## Finding the number of layers that gives BN (Fmm2) the wanted electron affinity

For BN (Fmm2), I look for the number of layers that brings the electron affinity to 2.29 eV, with a tolerance of 0.05 eV. Each run is an LDA calculation in CP2K. For this question, I am limited to 1, 2, 3 and 4 layers.

I start with a run at 1 layer and obtain 1.53 eV.

Since I began at an extreme setting and the value was too low, every remaining candidate lies on one side of it. I therefore move to 2 layers and obtain 2.06 eV.

Going in the same direction, I try 3 layers next, since the last step did not go far enough. It gives 2.32 eV.

That meets the target: at 3 layers the value is 2.32 eV.

Here, in the order in which I made them, are all the runs discussed so far.

| layers | electron affinity (eV) |
|---|---|
| 1 | 1.53 |
| 2 | 2.06 |
| 3 | 2.32 |